Using PBEsol in the unnamed plane-wave code, the c-axis phonon-limited resistivity at 300 K of TiAl3 (I4/mmm) is calculated at several values of the biaxial strain in the (001) plane until it comes to 9.8 μΩ cm, within 0.1 μΩ cm. The available settings are -0.75, 0, +0.75 and +1.5 %. Runs at other values are not possible.

Run 1 is at +1.5 %. It gives 11.9 μΩ cm. First run: extreme setting, value too high. Only the settings on one side remain, so +0.75 % comes next. Result: 11.1 μΩ cm. The linear estimate from the last two runs is about -0.47 %. The nearest setting that can be used is -0.75 %. It gives 9.9 μΩ cm. The result falls within the tolerance. No further runs are needed.

All runs from this search are collected below in the order they were carried out.

```
strain (%),c-axis phonon-limited resistivity at 300 K (μΩ cm)
1.5,11.9
0.75,11.1
-0.75,9.9
```